For Hf3Si3N8 (Imm2), the minimum direct gap should come to 2.62 eV, within 0.01 eV. Calculations with r2SCAN in VASP 6.6.1 determine the pressure needed. Calculations are available only at the following settings: 0, 4, 8 and 16 GPa.

A first calculation at 16 GPa yields 2.66 eV.

Starting at an extreme setting gave a value above the target. The remaining candidates therefore all lie on one side, and 8 GPa is tried next. The result is 2.62 eV.

Here the result meets the tolerance, and the search ends.